## Which of the crystals of space group I-4 has the wanted minimum direct gap?

Here it is shown how one of 13 crystals of space group I-4 can be found with a minimum direct gap within 0.10 eV of 0.92 eV. Each calculation is made with PBEsol in SIESTA and covers a single candidate. From earlier calculations, the mean nearest-neighbour distance is already available for every candidate. These values are shown below.

```
candidate,mean nearest-neighbour distance (Å)
ZnGa2Te4,2.647
Cu2ZnSnS4,2.306
ScNbS4,2.308
Zr2HfTiO8,1.978
Ga2HgSe4,2.472
LaPS4,2.237
Ca2SiSnP4,2.429
Zn5Te4Se,2.559
AgGeBO4,1.648
GaCuSiSe4,2.354
ZnCdCl4,2.328
GaAuSnS4,2.364
Ga2CdSe4,2.470
```

Among crystals of space group I-4, a larger mean nearest-neighbour distance has mostly been found together with a smaller minimum direct gap in earlier results. The search is guided by this rule.

First, LaPS4 is calculated, and a value of 1.85 eV is found. A larger mean nearest-neighbour distance should bring the value down, so Ga2HgSe4 is chosen, with 2.472 Å. Its result is 1.00 eV. This result lies within the tolerance, and the search among the crystals is stopped here after two runs.